Searching among films with (11-20) faces for a target electron affinity

Which of these 13 films with (11-20) faces has an electron affinity of 4.684 eV, within 0.050 eV? To answer that, the candidates were calculated one at a time with LDA in VASP. For the crystal structures, a relaxation with another method, PBEsol, was done first.

We already have the band gap of each candidate from previous calculations. They are:

\begin{tabular}{lrrr}
\hline
candidate & crystal structure & film & band gap (eV) \\
\hline
AlGaInAs3(11-20) & P3m1 & 8.2 Å & 1.0 \\
Zn2SeS(11-20) & P3m1 & 3.9 Å & 2.9 \\
AlGa2In2P5(11-20) & R3m & 7.9 Å & 1.2 \\
Ge(11-20) & P6\_3/mmc & 8.0 Å, H-capped & 1.3 \\
AlBN2(11-20) & P3m1 & 4.3 Å & 1.8 \\
In2TeC(11-20) & R3m & 3.9 Å & 1.0 \\
NaBiS2(11-20) & R-3m & 8.0 Å & 1.7 \\
LiBiO3(11-20) & R-3c & 5.4 Å & 0.5 \\
AlGaPN(11-20) & P3m1 & 5.3 Å & 0.9 \\
LiAgCl2(11-20) & R3m & 4.0 Å & 3.3 \\
GaInSbAs(11-20) & R3m & 4.3 Å & 1.1 \\
SiGe2Sn(11-20) & R3m & 4.1 Å, H-capped & 1.8 \\
Ge3TeSeS(11-20) & P3m1 & 5.9 Å & 0.5 \\
\hline
\end{tabular}

The choice is guided by earlier results for films with (11-20) faces: in those, a larger band gap mostly came with a smaller electron affinity.

For the first run I took AlBN2(11-20), and the result is 3.442 eV.

Too low, so the next choice is a crystal whose band gap is smaller. That is AlGaPN(11-20), at 0.9 eV, and it comes out at 4.678 eV.

This is close enough to the target of 4.684 eV, so the search ends here, after two runs.